The aim was to find the pressure at which the mean nearest-neighbour distance of Li3FeN2 (Ibam) reached 1.9388 Å, within 0.0020 Å. Each run was a PBEsol calculation in VASP. The calculations could be set up only at the following settings: 0, 4, 8 and 12 GPa.

The starting point was 0 GPa, where the value came out as 1.9742 Å. The value so far was too high. Since pressure usually brings the atoms closer together, the next run used 4 GPa, which gave 1.9578 Å. From the last two runs, a linear estimate placed the target near 8.6 GPa. The closest setting that could be used was 8 GPa, where the value was 1.9442 Å. Continuing the same way, the next run was made at 12 GPa, giving 1.9321 Å. The search closed with no setting inside the tolerance. The results for 8 GPa and 12 GPa, two neighbouring settings, lay on either side of 1.9388 Å. Of these, 8 GPa was closer, giving 1.9442 Å. A linear estimate put the target at roughly 9.8 GPa.

The runs described above are collected in the table below, in the order in which they were performed.

```
pressure (GPa),mean nearest-neighbour distance (Å)
0,1.9742
4,1.9578
8,1.9442
12,1.9321
```